# Finding the biaxial strain in the (010) plane that gives Fe3Co2 (C2/m) a chosen density

We want the density of Fe3Co2 (C2/m) to come to 8.189 g/cm³, give or take 0.010 g/cm³, by changing the biaxial strain in the (010) plane. Each run is a calculation with PET-OMat-S in UPET 0.3.1. Only the following settings are available for runs: -1, 0, +1 and +2 %.

A first calculation at 0 % yields 8.267 g/cm³. At this stage the value is too high. Physics helps with the next step: stretching a crystal usually lowers its density. We therefore choose +1 %, which gives 8.191 g/cm³. We have reached the target of 8.189 g/cm³ within the tolerance, which ends the search.